Tuning the uniaxial stress of Ga3AlN4 (P3m1) by strain along [0001] under uniaxial stress

The aim was to find the strain along [0001] under uniaxial stress at which Ga3AlN4 (P3m1) has a uniaxial stress of -5.60 GPa, to within 0.60 GPa, using PBEsol+D3 calculations in SIESTA 5.4.2. Calculations are available only at -1.6, -0.8, +0.8 and +1.6 %, so the answer is limited to these settings.

The first run, at +1.6 %, gives 5.68 GPa.

So far the result is too high. Because more stretching needs more tensile stress, the search continued with +0.8 % and obtained 2.81 GPa.

The last two runs, joined by a straight line, suggest roughly -1.54 %, and the nearest setting we could use, -1.6 %, yields -5.53 GPa.

This is within the tolerance, which ends the search after three runs.